Which of the crystals of two elements has the wanted minimum direct gap

Which of 14 crystals of two elements has a minimum direct gap of 2.988 eV, within 0.100 eV? We calculate the minimum direct gap one candidate at a time with PW91 in SIESTA. All crystal structures had been relaxed with PBEsol before these calculations. The table lists the known mean atomic mass of every candidate.

| candidate | mean atomic mass (u) |
|---|---|
| SiC (wurtzite) | 20 |
| Ge3N4 (P31c) | 39 |
| Ta2S5 (Pmmn) | 75 |
| Ge3N4 (Fd-3m) | 39 |
| Rb3Sb (P6_3/mmc) | 95 |
| Na2S (P6_3/mmc) | 26 |
| Ga2O3 (R-3c) | 37 |
| V2O5 (Pmmn) | 26 |
| Rb2S (P6_3/mmc) | 68 |
| TiO2 (C2/m) | 27 |
| Ta2O5 (Pmmn) | 63 |
| SiC (P6_3mc) | 20 |
| SiC (R3m) | 20 |
| GaAs (zinc blende) | 72 |

In crystals of two elements, a smaller minimum direct gap mostly goes with a higher mean atomic mass, according to earlier results. This guides the search. The search begins with SiC (wurtzite). The result is 3.996 eV. Too high. Next is Ge3N4 (P31c), whose mean atomic mass is higher, at 39 u. The result is 2.303 eV. A line through the last two points suggests a mean atomic mass of roughly 31 u. Among those left, TiO2 is closest at 27 u and gives 2.987 eV. That matches 2.988 eV. The search ends after three runs.